# CeIn3Cd2Rh (P-4m2): determination of the biaxial strain in the (100) plane required for a specified density

At what biaxial strain in the (100) plane does CeIn3Cd2Rh (P-4m2) have a density of 8.30 g/cm³, within 0.02 g/cm³? This is determined by calculation, using PBEsol in VASP 6.6.1. Runs are limited to 0, +1, +2 and +3 %, and no intermediate settings are available.

At 0 % the result is 8.52 g/cm³. The result stands too high, and stretching a crystal usually lowers its density. On that basis +2 % is chosen next and gives 8.31 g/cm³. That lies within tolerance, and no further runs are needed.